Among 14 crystals that contain selenium, a crystal with an electronic permittivity of 3.5 within 0.1 is sought. The electronic permittivity is calculated for one candidate at a time, with LDA in VASP.

For each candidate, the minimum direct gap has been obtained in earlier calculations. The values are as follows.

```
candidate            minimum direct gap (eV)
CaSe (rock salt)                         2.7
SrSe (rock salt)                         2.5
MgZn2Se3 (P3m1)                          1.5
MgSe (zinc blende)                       2.6
K2Se (antifluorite)                      2.3
MgZnSe2 (P3m1)                           1.6
Mg3CdSe3S (R3m)                          2.0
ZnSe (wurtzite)                          1.3
BaSe (rock salt)                         1.9
Cs2CdSe2O6 (R-3m)                        4.0
Mg3ZnSe4 (P3m1)                          1.9
Mg3Te2Se (P3m1)                          1.8
Zn2SeS (P-4m2)                           1.6
MgZnSe2 (R3m)                            1.6
```

A trend is known from earlier results for crystals that contain selenium: a larger minimum direct gap mostly goes with a lower electronic permittivity. It is applied here to guide the choice.

For ZnSe, the first candidate, an electronic permittivity of 7.3 is obtained.

A larger minimum direct gap is sought because the last value is too high. The candidate Cs2CdSe2O6 (4.0 eV) is taken and gives 3.5.

This is the crystal that was looked for. The search is concluded after two runs.